Selecting from crystals of four elements by electronic permittivity

Using VASP with PBE, we calculate the electronic permittivity of one candidate at a time until one of the 16 crystals of four elements comes within 0.300 of 4.812.

Before starting, it helps to look at what is already known. The minimum direct gap of each candidate has been calculated before and is given below.

| candidate | minimum direct gap (eV) |
|---|---|
| KLaZr2O6 (Pmm2) | 3.57 |
| Zr2HfTiO8 (Cmmm) | 2.51 |
| KLiTa2O6 (Cmmm) | 2.29 |
| Cs2NaLaCl6 (Fm-3m) | 4.72 |
| Ba2ZrSnO6 (Fm-3m) | 3.75 |
| Li2TaNbO6 (R-3) | 2.95 |
| CdMoSnO6 (P312) | 2.11 |
| ScAlCu2O4 (P2/m) | 2.09 |
| K2SnAs2S6 (P-3) | 1.30 |
| Al2GaAsN2 (P2_1) | 2.01 |
| NaScPBr (R3m) | 2.22 |
| MgCdC2O6 (R-3) | 4.34 |
| Al3GaAs2P2 (Pmm2) | 1.48 |
| Ca2ZrHfO6 (R3m) | 3.73 |
| Y2GaInN4 (I-4m2) | 1.54 |
| ScAl2InO6 (R3) | 3.47 |

Earlier results for crystals of four elements suggest a trend: a larger minimum direct gap usually comes with a lower electronic permittivity. The choice of candidates follows this trend.

The first candidate is KLiTa2O6, and its electronic permittivity comes out as 5.375.

The result is above the target, so the next candidate should have a larger minimum direct gap. We take Zr2HfTiO8, whose minimum direct gap is 2.51 eV, and get 5.593.

This is a reminder that minimum direct gap is only a guide. The result for Zr2HfTiO8 went the wrong way, and the search goes on. To bring the result down, we pick a crystal with a larger minimum direct gap, namely Li2TaNbO6 at 2.95 eV. The calculation gives 5.875.

The result for Li2TaNbO6 moved away from the target, against the rule of thumb. So minimum direct gap is not all that counts, and we carry on with the search. Since we are above the target, we move to a larger minimum direct gap. The candidate is KLaZr2O6 (3.57 eV), and it gives 4.656.

That is within the tolerance, so this crystal is the one we wanted.